What pressure brings the density of LuNbO4 (P-4m2) to 8.619 g/cm³, within 0.030 g/cm³? This was settled by calculations with MACE-MPA-0, using MACE. The settings at which runs are possible are limited to 0, 4, 8, 12 and 16 GPa.

First, a run at 0 GPa was made, giving 8.139 g/cm³.

Because the result so far was too low and pressure raises the density, 4 GPa was chosen next. It gave 8.313 g/cm³.

From a straight line through the last two runs, the target is expected at about 11.0 GPa. The closest available setting is 12 GPa, and it gave 8.616 g/cm³.

This lies within the tolerance, and the search was stopped after three runs.